This search looks for the strain along [1-100] under uniaxial stress that gives BN (P6_3/mmc) a minimum direct gap of 3.25 eV, within 0.01 eV. Each run is a calculation with LDA (VWN) in FLEUR MaX-R8.1. The atomic positions and cells come from an earlier relaxation with rev-vdW-DF2. Runs were possible at a fixed set of values, namely 0, +1.2, +2.4 and +3.6 %.

We start at 0 %. The result is 3.40 eV. Starting at one end of the range gave a value above the target. The search can now only go in one direction. It continues with +1.2 %. The result there is 3.35 eV. By a linear estimate, the target lies near +3.6 %. The next run uses the closest setting, +3.6 %. It returns 3.24 eV. This meets the target closely enough, and the search ends.